We want to find, among 12 scandium-doped crystals, one with a maximum gap near the Fermi level of 4.020 eV, give or take 0.100 eV. I calculate the maximum gap near the Fermi level with PBEsol in the unnamed code for one candidate after the other.

Earlier calculations give the distance to the site's neighbours for every candidate, as follows:

```
candidate,crystal structure,defect,mean distance to neighbours (Å)
LiTaO3,R3c,"Sc-doped, cell of 40 atoms",2.133
LiLa2FeO6,R-3,"Sc-doped, cell of 40 atoms",2.455
GaSb,zinc blende,"Sc-doped, cell of 32 atoms",2.794
CaMoO4,I4_1/a,"Sc-doped, cell of 48 atoms",2.257
ThSnI6,P-31c,"Sc-doped, cell of 32 atoms",2.863
BaLaAlS4,P2_1/m,"Sc-doped, cell of 28 atoms",2.667
CaWO4,I4_1/a,"Sc-doped, cell of 48 atoms",2.252
Zr2HfGeO8,Pm,"Sc-doped, cell of 24 atoms",2.048
Mg2InAgTe4,I-42m,"Sc-doped, cell of 40 atoms",2.772
ZrHf3O8,Pmm2,"Sc-doped, cell of 24 atoms",2.086
Sr3V2O8,R-3m,"Sc-doped, cell of 52 atoms",2.193
CdS,zinc blende,"Sc-doped, cell of 32 atoms",2.453
```

What helps here is that, for scandium-doped crystals, earlier results show a larger distance to the site's neighbours mostly going with a smaller maximum gap near the Fermi level. I picked candidates on that basis.

1. Starting with Sc-doped LiTaO3, the result was 3.563 eV.
2. That is too low, so the next candidate has a smaller distance to the site's neighbours: Sc-doped Zr2HfGeO8, with 2.048 Å. It gave 3.992 eV.

That matches the target of 4.020 eV within the tolerance, so this is the crystal I was looking for. It took two runs to find it.